### Biaxial strain in the (001) plane and the basal-plane Drude plasma energy of OsO2 (rutile)

The task is to find the biaxial strain in the (001) plane at which the basal-plane Drude plasma energy of OsO2 (rutile) reaches 3.533 eV, within 0.010 eV. r2SCAN calculations in the unnamed plane-wave code provide the answer. The available runs cover 0, +1, +2 and +3 % and no settings in between.

A first calculation at +1 % returns 3.487 eV. That lies below the target. One run cannot show which way to move, so the next run goes to +3 % and gives 3.320 eV.

The linear estimate from the last two runs puts the target near +0.4 %. We run the closest setting, 0 %, and get 3.539 eV. This is close enough to 3.533 eV to meet the tolerance, so no further runs follow.